### Tuning the volume per atom of Si2GeSnO8 (P3) by biaxial strain in the (0001) plane

The aim was to find the biaxial strain in the (0001) plane at which the volume per atom of Si2GeSnO8 (P3) came to 18.6 Å³, within 0.1 Å³. The runs used MACE-MPA-0 in MACE. Only a fixed set of settings was available for the simulations: 0, +0.8, +1.6 and +2.4 %.

The search began at +1.6 %, which gave 18.9 Å³. The value so far was too high. Since stretching a crystal usually gives it more volume, the next run used 0 %, which gave 18.4 Å³. The last two runs, joined by a straight line, pointed to roughly +0.64 %. At +0.8 %, the closest setting on offer, the result was 18.6 Å³. The value was within the tolerance of the target, which ended the search after three runs.